Calculations with PBEsol in VASP are used to find the strain along [0001] under uniaxial stress at which the isotopically pure lattice thermal conductivity at 300 K of GaBO3 (R-3c) equals 18.94 W/(m K) within 0.20 W/(m K). The choice is limited to -1.6, -0.8, 0, +0.8 and +1.6 %, since calculations are possible at these settings and at no others.

At +1.6 %, the first calculation gives 15.28 W/(m K). Since the first run already used an end setting and fell short, the remaining candidates all lie on one side of it. Of these, 0 % was tried next and gave 17.10 W/(m K).

By a straight line through the last two runs, the target lies at about -1.62 %. Taking the nearest setting, -1.6 %, the result is 18.80 W/(m K). This is within the tolerance. The search is complete after three runs.

Each run mentioned above appears in the table below, listed in the order it was made.

| strain (%) | lattice thermal conductivity at 300 K, single isotopes (W/(m K)) |
|---|---|
| 1.6 | 15.28 |
| 0 | 17.10 |
| -1.6 | 18.80 |